For GaSb (zinc blende), the minimum direct gap depends on the pressure. The search seeks a minimum direct gap of 0.303 eV, within 0.010 eV. The calculations use VASP with r2SCAN+SOC. Runs can be made at 0, 0.5, 1 and 2 GPa only.

At 0 GPa, the first result is 0.164 eV.

A result that is too low at an extreme setting leaves settings on one side only. The search therefore continued with 0.5 GPa. This run gave 0.234 eV.

A straight line through the last two runs reaches the target at about 0.99 GPa. The nearest available setting is 1 GPa. It gives 0.303 eV.

This is close enough to the target. The search took three runs in all.

The runs are collected in the table below. They are listed in the order in which they were carried out.

| pressure (GPa) | minimum direct gap (eV) |
|---|---|
| 0 | 0.164 |
| 0.5 | 0.234 |
| 1 | 0.303 |